Out of 13 crystals of three elements, which one has a minimum direct gap of 1.797 eV (within 0.200 eV)? To find out, we calculated the minimum direct gap for the candidates one after the other, using rSCAN in VASP 6.6.1. We did not relax the structures in this step. They had already been relaxed with PBE. The table below lists the mean atomic mass of each candidate, which we already know.

```
candidate,structure,mean atomic mass (u)
NbBiO4,Cmmm,60.98
LiCuBr2,P4/mmm,57.57
GaAlSb2,Cm,85.06
ZnBeO2,P3m1,26.60
CaHfO3,cubic perovskite,53.31
Mn2TeSe,P-6m2,79.11
ScAlO3,R32,23.99
AlInO3,R32,37.96
AlGa2As3,P3m1,65.20
SnSiO4,P6_3,35.13
ZrHf3O8,P-4m2,62.89
Al2SbAs,R3m,62.66
AlGa4As5,I-4m2,68.05
```

Among crystals of three elements, earlier results show that a smaller minimum direct gap is mostly found where the mean atomic mass is higher. This guided our choice.

For CaHfO3, our first candidate, we get a minimum direct gap of 4.619 eV. Since this is too high, the next candidate should have a higher mean atomic mass. We chose GaAlSb2 (85.06 u) and got 0.878 eV. From a straight line through the last two results, the target lies at a mean atomic mass of about 77.26 u. The nearest candidate left is Mn2TeSe, with 79.11 u, giving 1.155 eV. A straight line through the last two results puts the target at a mean atomic mass of about 65.32 u. Of the candidates left, AlGa2As3 comes nearest (65.20 u), and it gives 0.884 eV. Against our rule of thumb, AlGa2As3 ends up further from the target. This shows that the mean atomic mass is not the only thing that counts, so we continued the search. With the last result too low, NbBiO4 follows (mean atomic mass 60.98 u, which is lower), and it gives 1.648 eV. This matches 1.797 eV within the tolerance, so the search is over.